We require a crystal, from 11 crystals that contain nitrogen, whose density is 5.9 g/cm³ (tolerance 0.3 g/cm³). Each candidate is calculated in turn with MACE 0.3.16 at the MACE-MPA-0 level. The following table gives the known mean atomic mass for every candidate.

| candidate | structure | mean atomic mass (u) |
|---|---|---|
| GaN | zinc blende | 41.9 |
| CrWN2 | P-6m2 | 66.0 |
| B5As2P2N | R3m | 28.0 |
| In4SbP2N | R3m | 82.1 |
| Hf3Nb2SiN6 | P-3m1 | 69.5 |
| TaVN2 | Pmm2 | 65.0 |
| TaNb3N4 | R-3m | 64.5 |
| ScAlGa4N6 | Cm | 36.2 |
| LaTiSe2N | I2_12_12_1 | 71.7 |
| Al3GaP2N2 | Pm | 30.1 |
| NbN | P-62m | 53.5 |

Among crystals that contain nitrogen, a higher mean atomic mass has generally gone with a higher density in earlier results, and the search is steered accordingly.

1. The first candidate is Hf3Nb2SiN6, with a density of 10.5 g/cm³.
2. Being too high, this points towards a lower mean atomic mass. The candidate ScAlGa4N6, with a mean atomic mass of 36.2 u, gives 5.0 g/cm³.
3. From the last two results, a linear estimate puts the target at a mean atomic mass of roughly 41.6 u. Among those left, GaN is nearest with 41.9 u. It yielded 6.0 g/cm³.

That identifies the crystal sought. The search is complete after three runs.